At which biaxial strain in the (0001) plane does the density of Ga4In3P7 (R3m) come to 4.553 g/cm³, within 0.020 g/cm³? This was determined from PBEsol calculations in VASP. Only the settings -4.5, -3, -1.5 and 0 % are accessible in the present set of runs.

Starting from 0 %, we obtain 4.465 g/cm³. At this stage the result was too low. It is known that stretching a crystal usually lowers its density, so -3 % was chosen next, giving 4.670 g/cm³. From a straight line through the two most recent points, the target lies at roughly -1.3 %. At -1.5 %, the closest setting available, we obtain 4.566 g/cm³. The result agrees with the target of 4.553 g/cm³ within the tolerance, so the search stopped here.